We look for the thickness of a film with (0001) faces that brings the band gap of SiO2 (P3_121) to 3.63 eV, allowing a tolerance of 0.01 eV. The calculations use LDA in Quantum ESPRESSO 7.5. The crystal structures had been relaxed beforehand with a different method, PBEsol. Calculations are available only at 5.5, 7.3, 9.1 and 10.9 Å, so the answer has to be one of these settings.

At 5.5 Å, the starting point, the result is 3.45 eV. The first run used a setting at the end of the available range, and its result was too low. Only settings on one side therefore remain, and the next to try is 7.3 Å, which gives 3.55 eV. That was in the right direction but fell short, so the next run is at 9.1 Å, further along, which gives 3.63 eV. We have thus reached 3.63 eV within the tolerance, and the search finishes here.